We are looking for a crystal with a basal-plane thermal expansion coefficient at 300 K of 9.01 ×10⁻⁶/K, within 0.70 ×10⁻⁶/K, among 11 crystals of space group P4/mmm. The basal-plane thermal expansion coefficient at 300 K of each candidate is calculated with PBEsol in VASP, one by one.

We can start from earlier results, which give the following values of shear modulus for the candidates.

```
candidate,shear modulus (GPa)
Cd3SnTe4,24
Hg2Pt,32
TaAl3,44
Hf2CN,209
K2PdBr4,7
ZrTaCN,193
Al2NiRu,109
NbMo3,112
VWSi4,176
ScAlN2,178
TaNbB2,170
```

The choice is guided by a pattern seen earlier in crystals of space group P4/mmm. Those whose shear modulus is higher mostly have a smaller basal-plane thermal expansion coefficient at 300 K.

Our first calculation, for ZrTaCN, gives 5.48 ×10⁻⁶/K. Since the value falls short, we look for a lower shear modulus and choose TaNbB2, with 170 GPa. Its result is 4.53 ×10⁻⁶/K. So TaNbB2 went the wrong way. The rule of thumb does not always hold, and the shear modulus is only part of the picture. Since the value falls short, we look for a lower shear modulus and choose NbMo3, with 112 GPa. Its result is 4.97 ×10⁻⁶/K. That falls short of the target, which points to a lower shear modulus. The choice is Al2NiRu, with a shear modulus of 109 GPa, and it comes out at 9.47 ×10⁻⁶/K. With 9.47 ×10⁻⁶/K, Al2NiRu is within range of 9.01 ×10⁻⁶/K, and the search ends after four runs.